The aim is to identify which of 12 crystals that contain nickel has a shear modulus of 80.66 GPa, within 3.00 GPa. The shear modulus is calculated for one candidate at a time with PET-OMat-S in UPET 0.3.1. The volume per atom of each candidate is known from earlier calculations and is listed below.

\begin{tabular}{lrr}
\hline
candidate & structure & volume per atom (Å³) \\
\hline
MnCoNi & I4mm & 10.6 \\
NiMoSiGe & P2\_1/m & 14.5 \\
Mn5Fe4Co6Ni & Fmmm & 11.0 \\
CoNi2Pd2 & R3m & 12.8 \\
Ni3MoSi2Ge2 & Pm & 13.8 \\
CoNiRu2 & R-3m & 12.4 \\
TiZnNiCu & P4mm & 13.3 \\
VCo3NiMo & C2 & 11.8 \\
Fe3Ni4Pt & Pmmm & 11.9 \\
HfNiPt2Si4 & Pm & 15.5 \\
CoNiSiGe & P4mm & 12.3 \\
CoNiSi2Ge2 & R3m & 14.1 \\
\hline
\end{tabular}

Earlier results for crystals that contain nickel show that those with a larger volume per atom mostly have a lower shear modulus. This is used to guide the choice of candidates.

NiMoSiGe was calculated first and yielded 62.46 GPa.

As the last result is too low, TiZnNiCu, with a smaller volume per atom (13.3 Å³), was calculated next and gave 37.82 GPa.

Against the expected trend, TiZnNiCu moved the value further from the target. Factors other than the volume per atom therefore play a part, and the search goes on. To bring the value up, the next pick had a smaller volume per atom. It was VCo3NiMo, whose volume per atom was 11.8 Å³, and the result was 84.62 GPa.

Joining the last two results by a straight line, the target corresponds to a volume per atom of approximately 11.9 Å³. The calculation for Fe3Ni4Pt, the nearest remaining candidate at 11.9 Å³, gave 81.63 GPa.

The result lies within the tolerance, and the crystal is taken as the one that was looked for.